# Tuning the film height of MoSe2 (single layer) by biaxial strain in its plane

At which biaxial strain in its plane does the film height of MoSe2 (single layer) reach 3.37 Å, within 0.01 Å? Calculations with MACE-MPA-0+D3(BJ) in MACE 0.3.16 answer this. Calculations can be done at -2, -1, 0, +1 and +2 % and at no other setting.

Starting at −2 %, the result is 3.42 Å. A value that is too high at the outermost setting leaves a single direction open. The search therefore continues with −1 % and obtains 3.40 Å. The direction was right, but the step was too short. A run further on, at 0 %, gives 3.37 Å. This is within the tolerance, and the search ends.

The following table gives each of these runs in order of execution.

```
strain (%)  height (Å)
−2                3.42
−1                3.40
0                 3.37
```